Using PBE+D3(BJ) in VASP, we search for the biaxial strain in the (0001) plane at which the density of Mo2Te3Se (P3m1) comes to 8.07 g/cm³, allowing a deviation of 0.01 g/cm³. The setting must come from the list -2.25, -1.5, -0.75 and 0 %, as these are the only values at which a run is possible.

The first run, at 0 %, gives 7.88 g/cm³.

The value so far is too low. Since stretching a crystal usually lowers its density, the next run moves to -1.5 %, which gives 8.07 g/cm³.

The result is close enough to the target of 8.07 g/cm³, so no further run is needed.